This section searches 13 crystals that contain yttrium for a maximum zone-centre phonon frequency without LO shift of 289 cm⁻¹ within 20 cm⁻¹, calculating one candidate after another with PET-OMat-S in UPET.

Earlier calculations give the following values of bulk modulus for the candidates.

```
candidate         bulk modulus (GPa)
YSc4N5 (C2/m)                  181.9
Y2Sc2InN5 (R3m)                166.6
YIn2Ru3 (P6/mmm)               128.8
YScAlN3 (Cm)                   160.2
Y2Sc6CN (Fm-3m)                 71.2
YIn5N6 (C2/m)                  164.9
YAlGa2N4 (P-42m)               146.6
YAlIn2N4 (Cm)                  125.6
YTaP2Cl2 (R-3m)                 61.5
Y3Ag4 (R-3)                     65.4
YNbN2 (P6_3/mmc)               215.3
LuYMgAl (F-43m)                 54.0
YVAl6 (I4mm)                    88.3
```

Rule from earlier results, limited to crystals that contain yttrium: a higher bulk modulus mostly goes with a higher maximum zone-centre phonon frequency without LO shift. This rule guides the choice.

Run 1: YAlIn2N4, 621 cm⁻¹. Since the value lies above the target, LuYMgAl is chosen for its lower bulk modulus of 54.0 GPa. It yields 235 cm⁻¹. A linear estimate gives about 64.0 GPa for the bulk modulus required. Among the candidates not yet calculated, Y3Ag4 is closest at 65.4 GPa. Its result is 156 cm⁻¹. The result for Y3Ag4 does not follow the rule of thumb and moves away from the target. The bulk modulus alone does not govern the outcome. The search continues. Since the value lies below the target, YVAl6 is chosen for its higher bulk modulus of 88.3 GPa. It yields 331 cm⁻¹. A straight line through the last two results puts the target at a bulk modulus of about 82.8 GPa. Of the crystals left, Y2Sc6CN comes nearest, with 71.2 GPa, and gives 291 cm⁻¹. This crystal is the one sought, and the search ends after five runs.